Tuning the lattice parameter a of Si2N2O (Cmc2_1) through the share of Si replaced by Ge

At what share of Si replaced by Ge does the lattice parameter a of Si2N2O (Cmc2_1) come to 8.99 Å, within a tolerance of 0.02 Å? This is settled by calculations at the SevenNet-l3i5 level in SevenNet 0.13.0. Calculations are, however, available only at 0, 25, 50, 75 and 100 %, so the answer must be drawn from these settings alone.

The calculation at 25 % returns 9.06 Å.

To learn how the value responds, a second calculation is carried out at 0 %, the first having come out too high. It yields 8.95 Å. The available settings do not permit the target to be met. The results for 0 % and 25 %, which are neighbours, lie on either side of 8.99 Å, yet each misses it by more than the tolerance. 0 % gives the closest value, 8.95 Å. A straight line between the two results crosses the target at around 9 %.